# HfO2 (Pca2_1): finding the right strain along [100] under uniaxial stress for a target volume per atom

Goal for HfO2 (Pca2_1): find the strain along [100] under uniaxial stress at which its volume per atom reaches 11.149 Å³, within 0.010 Å³. We calculate this with CHGNet 0.3.0+D3(BJ) in the chgnet package. The available settings are limited to 0, +1, +2 and +3 %, and the answer must be sought among these.

Starting point +3 %, result 11.307 Å³. With the value too high and knowing that stretching a crystal usually gives it more volume, we step over to +1 %. That run gives 11.151 Å³. That matches 11.149 Å³ within the tolerance. Search finished.